At which share of Sn replaced by Ge does the density of HfNiSn (half-Heusler) come to 10.642 g/cm³, within 0.006 g/cm³? This question is addressed by PET-OMAD-S calculations performed with UPET 0.3.1. The search is restricted to the discrete settings 0, 25, 50, 75 and 100 %.

The first calculation, at 0 %, gives 10.714 g/cm³. With the extreme setting yielding an excessive value in the first run, the remaining candidates all lie on a single side. The subsequent calculation at 25 % returns 10.685 g/cm³. The direction of the last step was correct but its size too small. Continuing to 75 % gives 10.613 g/cm³. A linear estimate based on the last two runs places the target near 55 %. The closest setting available is 50 %, which yields 10.643 g/cm³. This value meets the target within the tolerance, and no further calculations are required.